It is to be determined at which biaxial strain in the (001) plane a mean nearest-neighbour distance of 1.9317 Å ± 0.0010 Å is obtained for Ga3AlN4 (Pm). PBEsol calculations are run in VASP for this. Runs may be carried out at -1, 0, +1 and +2 %, and at no other settings.

The search is started at 0 %, where 1.9182 Å results. Because stretching a crystal usually moves its atoms apart, a value that is too low indicates on which side the next setting should lie. The setting +1 % was taken and yielded 1.9252 Å. From a straight line through the last two results, the target is expected near +1.9 %. The run is made at +2 % and gives 1.9318 Å. This result is accepted, as it falls within the tolerance of the target. The search required three runs.